### Worked example: the share of Pb replaced by Ge at which PbSe (I4/mmm) reaches a given lattice parameter c

The task is to find the share of Pb replaced by Ge at which PbSe (I4/mmm) has a lattice parameter c of 5.8732 Å, within 0.0300 Å. Each trial is a rev-vdW-DF2 calculation in Quantum ESPRESSO. The calculations can be carried out only at the following settings: 0, 25, 50, 75 and 100 %.

Starting at 75 %, the result is 5.7504 Å. Since the result is too low and its trend is not yet known, a second calculation is carried out at 100 %, giving 5.6017 Å. From a linear estimate, about 54 % should hit the target. The closest available setting is 50 %, and its result is 5.8876 Å. With 5.8876 Å at 50 %, the target of 5.8732 Å is met. In total three runs were needed.